I searched 12 crystals that contain zirconium for a band gap of 3.23 eV within 0.10 eV. The band gap of each candidate was computed individually with PBEsol in SIESTA.

Earlier calculations provide the following values of the formation energy for the candidates.

```
candidate         structure  formation energy (eV/atom)
ZrHfTiPb3O9            P3m1                       -2.58
ZrTi2PtSi4               Pm                       -0.69
ZrSb2                  Fddd                       -0.47
ZrNiGe2              P4/nmm                       -0.63
Zr4CN3                 C2/m                       -1.92
Sc2ZrPbO6             I-42m                       -2.98
ZrO2               P4_2/mnm                       -3.54
MgZr2PbS6              Pmm2                       -1.27
Ba2Sr2Zr2SnPbO12      P-4m2                       -2.78
Zr2SiC               Pmc2_1                       -0.56
Zr2HfSiO8             I-42m                       -3.44
BaZr2PbO6              Pmm2                       -3.05
```

Earlier results for crystals that contain zirconium show that those with a higher formation energy mostly have a smaller band gap, and I used this to guide the choice.

A first calculation for MgZr2PbS6 gave 1.30 eV.

As the result was below the target, the next candidate needed a lower formation energy. Ba2Sr2Zr2SnPbO12, with -2.78 eV/atom, gave 2.13 eV.

The value was too low. ZrO2 has a lower formation energy (-3.54 eV/atom) and gave 3.45 eV.

From the last two results, a linear estimate pointed to a formation energy of about -3.41 eV/atom. Among the remaining candidates, Zr2HfSiO8 was closest, with -3.44 eV/atom, and its result was 3.92 eV.

Against expectation, Zr2HfSiO8 moved the value away from the target, and the formation energy is therefore not the whole story. As the result was above the target, the next candidate needed a higher formation energy. Sc2ZrPbO6, with -2.98 eV/atom, gave 2.65 eV.

A straight line through the last two results put the target at a formation energy of about -3.19 eV/atom. Of the remaining candidates, BaZr2PbO6 came nearest (-3.05 eV/atom) and gave 3.26 eV.

That places the crystal within the tolerance, and the search among the candidates ended there.